The shear strain ε_xy required for a target shortest interatomic distance in Ag (fcc)

The aim was to find the shear strain ε_xy for which the shortest interatomic distance of Ag (fcc) equals 2.909 Å within 0.003 Å. All runs used PBE in the unnamed code. Calculations are available only at the following settings: 0, +0.29, +0.57, +0.86, +1.14, +1.43, +1.71 and +2 %.

The search started at 0 % with a result of 2.933 Å. Since the initial calculation was performed at the extreme setting and already exceeded the target, the search could continue in one direction only. The setting +0.57 % was examined next and yielded 2.917 Å. Drawing a straight line through the two most recent runs gives an estimate of about +0.85 %. The nearest setting available is +0.86 %, which yields 2.908 Å. This agrees with the target of 2.909 Å within the tolerance, and the search ends after three runs.